A search of crystals that contain tungsten for a specified minimum optical phonon frequency

This section identifies a crystal among 8 crystals that contain tungsten whose minimum optical phonon frequency equals 91.23 cm⁻¹ within 3.00 cm⁻¹. Each candidate is calculated in turn with GFN1-xTB in tblite. For each candidate, the bulk modulus is known from earlier calculations, as the following table shows.

```
candidate,structure,bulk modulus (GPa)
TaW6,I4/mmm,303.0
WSe2,P6_3/mmc,55.0
NbW2MoS8,P3m1,58.3
TiW2MoS8,Pmm2,55.5
Ti5WC3,Cm,208.6
ZrWSe4,P-6m2,49.9
TaW2MoS8,P-6m2,60.4
V3WC4,P-3m1,195.0
```

For crystals that contain tungsten, a higher bulk modulus mostly goes with a higher minimum optical phonon frequency in earlier results. We use this trend to choose the next candidate.

ZrWSe4 comes first, with a calculated minimum optical phonon frequency of 16.95 cm⁻¹. The result lies below the target, which points to Ti5WC3 with its higher bulk modulus of 208.6 GPa. It yields 129.23 cm⁻¹. To bring the value down, we move to V3WC4, which has a lower bulk modulus (195.0 GPa). Its result is 90.08 cm⁻¹. This crystal fulfils the criterion, which concludes the search.